Screening crystals that contain cobalt for their maximum zone-centre phonon frequency without LO shift

Using PBE in VASP, we calculate the maximum zone-centre phonon frequency without LO shift of 14 crystals that contain cobalt one by one until a value of 232.81 cm⁻¹, within 10.00 cm⁻¹, is found.

For each candidate, the mean nearest-neighbour distance is already known from earlier calculations, and we list it below.

| candidate | structure | mean nearest-neighbour distance (Å) |
|---|---|---|
| HfCo3C2 | P6/mmm | 2.1441 |
| NbCoSb | half-Heusler | 2.5845 |
| AlCo2Cu | P4/mmm | 2.4629 |
| Zr2Co2BiSb | R3m | 2.6290 |
| MnFeCo2 | P4/mmm | 2.4636 |
| CoPdSi | half-Heusler | 2.3832 |
| CoSi | Pmmn | 2.3452 |
| TiCo2Hg | Heusler | 2.6271 |
| CoNiSi4 | P4/mmm | 2.3213 |
| CoCu2 | P-3m1 | 2.5201 |
| Hf2Co | antifluorite | 2.6718 |
| BeCo | CsCl type | 2.2442 |
| CoPt | P4/mmm | 2.6629 |
| CoAuAs2 | P-3m1 | 2.4894 |

The search is guided by a trend seen in earlier results for crystals that contain cobalt, namely that those with a larger mean nearest-neighbour distance mostly have a lower maximum zone-centre phonon frequency without LO shift.

The search opens with BeCo, which gives 522.52 cm⁻¹. This is too high, so the next candidate should have a larger mean nearest-neighbour distance. We take TiCo2Hg, with a mean nearest-neighbour distance of 2.6271 Å, and obtain 218.57 cm⁻¹. We are below the target, so a crystal with a smaller mean nearest-neighbour distance comes next. For NbCoSb, with 2.5845 Å, the value is 220.49 cm⁻¹. A straight line through the last two results puts the target at a mean nearest-neighbour distance of about 2.3112 Å. Of the candidates left, CoNiSi4 comes nearest, at 2.3213 Å, and it gives 409.93 cm⁻¹. Drawing a straight line through the last two results, we expect the target near a mean nearest-neighbour distance of 2.5674 Å. The closest remaining candidate is CoCu2 (2.5201 Å), which yields 235.72 cm⁻¹. With this value inside the tolerance, the search is complete after five runs, and this crystal is the one sought.